I wanted to know at which pressure the volume per atom of CaOsSeO2 (P4/mmm) would come to 15.41 Å³, within 0.08 Å³. This was worked out with PBE calculations in GPAW 26.7.0. Calculations could be done only for the settings 0, 3, 6, 9 and 12 GPa, and no values between or beyond these were available.

I started at 0 GPa, which gave 16.72 Å³.

At this point the value was too high. From physics, pressure lowers the volume per atom. Following this, 3 GPa was run next and gave 16.24 Å³.

A straight line through the last two runs reached the target at about 8.2 GPa. The nearest available setting was 9 GPa, which gave 15.41 Å³.

As this was close enough to 15.41 Å³, the search was finished.